Locating the number of layers at which MoS2 (R3m) attains a given minimum direct gap

Using PBE in GPAW, we determined the number of layers required for the minimum direct gap of MoS2 (R3m) to equal 1.60 eV within 0.01 eV. Structural relaxation had been performed separately, using PBE+D3(BJ), before the properties were calculated. Runs are available at 1, 2, 3 and 4 layers and at no other settings.

The first calculation, at 2 layers, gave 1.68 eV. As this exceeds the target and the direction of change was not yet known, we performed a further calculation at 4 layers, which yielded 1.52 eV. Since the target falls between the values obtained at 2 layers and 4 layers, we chose 3 layers, which lies between them, and obtained 1.60 eV. With this value inside the tolerance, the search was concluded.